**Pr2CuO4 (I4/mmm): choosing the biaxial strain in the (001) plane to obtain a given mean nearest-neighbour distance**

Calculations with MACE 0.3.16, using MACE-MPA-0, are employed to determine the biaxial strain in the (001) plane at which the mean nearest-neighbour distance of Pr2CuO4 (I4/mmm) equals 2.2209 Å to within 0.0010 Å. Calculations are, however, available only at -1, -0.5, 0, +0.5 and +1 %, so the answer must be drawn from these settings alone.

We begin at 0 %, which gives 2.2076 Å. +0.5 % is the setting taken next. The reasoning is straightforward: the value is at present too low, and stretching a crystal usually moves its atoms apart. At +0.5 % the calculation gives 2.2144 Å. A linear estimate from the last two points places the target near +0.98 %, so the next run is at +1 %, the closest setting available. It gives 2.2213 Å. As this is within the tolerance of the target, the search is complete, having required three runs in all.